Sought: one of 10 crystals of four elements with a volume per atom of 25.66 Å³, within 0.80 Å³. Candidates are calculated one at a time with MACE-MPA-0+D3(BJ) in MACE. The following table gives the known mean atomic mass of each candidate.

<table>
<tr><th>candidate</th><th>structure</th><th>mean atomic mass (u)</th></tr>
<tr><td>Ba2YGaS5</td><td>Cmc2_1</td><td>65.95</td></tr>
<tr><td>Zr2SiGeO8</td><td>R3m</td><td>34.26</td></tr>
<tr><td>Cd2SiGeN4</td><td>I-4</td><td>47.70</td></tr>
<tr><td>Zn4Cd4Te7S</td><td>Cm</td><td>102.28</td></tr>
<tr><td>Tl8TeSe4S3</td><td>P3m1</td><td>135.92</td></tr>
<tr><td>Mg4SiSnO8</td><td>F-43m</td><td>26.57</td></tr>
<tr><td>BaAl2B2O7</td><td>R32</td><td>27.08</td></tr>
<tr><td>SrCaTi2O6</td><td>Fm-3m</td><td>31.94</td></tr>
<tr><td>K2BiSbO4</td><td>C2</td><td>59.12</td></tr>
<tr><td>MgHf2ZnO6</td><td>R3</td><td>54.27</td></tr>
</table>

The choice is guided by earlier results for crystals of four elements: a higher mean atomic mass usually comes with a larger volume per atom.

For Tl8TeSe4S3, the first candidate, the volume per atom is 30.95 Å³. Too high. Next is a crystal with a lower mean atomic mass: Zn4Cd4Te7S, at 102.28 u. It gives 30.36 Å³. This is too high, so the next candidate has a lower mean atomic mass: Ba2YGaS5, with 65.95 u. It gives 25.99 Å³. This meets the target within the tolerance, so the search ends here with this crystal.